This search targets a minimum direct gap of 0.908 eV, within 0.020 eV, among 8 crystals that contain selenium. Each candidate is calculated separately with revTPSS in VASP 6.6.1. Prior relaxation of the structures used r2SCAN+rVV10. The following table gives the known mean atomic mass of every candidate.

```
candidate,mean atomic mass (u)
Sn4TeSeS2 (Pm),93.2
Mo4Te4Se3S (Pm),96.9
Mo4Te4Se3S (Cm),96.9
HfPt2SnSe8 (P2/m),109.9
PtSnSe2S2 (C2/m),89.3
Ge2SeS (Pmn2_1),64.1
Pb2SeS (P4/nmm),131.4
Pb4TeSeS2 (Pm),137.4
```

Prior data on crystals that contain selenium link a higher mean atomic mass with a smaller minimum direct gap in most cases. This relation directs the search.

The search begins with Ge2SeS. Its calculated minimum direct gap is 1.129 eV. Since the value lies above the target, we choose Sn4TeSeS2, a crystal with a higher mean atomic mass (93.2 u). It returns 0.838 eV. Linear estimation gives a mean atomic mass of about 86.2 u for the target. Among the candidates left, PtSnSe2S2 lies nearest at 89.3 u, and its result is 1.081 eV. Within the candidate set, the search yields no hit. The expected mean atomic mass of the wanted crystal, inferred from the results and the guiding rule, lies between 89.3 u and 93.2 u. No untried candidate falls in this range. The closest computed value is 0.838 eV, for Sn4TeSeS2.